The biaxial strain in the (0001) plane at which GaGe2SbTe5 (P3m1) reaches a target volume per atom

The aim here is to find the biaxial strain in the (0001) plane that gives GaGe2SbTe5 (P3m1) a volume per atom of 28.17 Å³ within 0.02 Å³. All calculations were done with rev-vdW-DF2 in Quantum ESPRESSO. Only -1.5, -1, -0.5 and 0 % can be used as settings.

A first run at 0 % results in 28.28 Å³.

The value so far is too high. Since stretching a crystal usually gives it more volume, I moved to -0.5 %, which gave 28.17 Å³.

That is close enough to the target of 28.17 Å³, and no further runs were needed.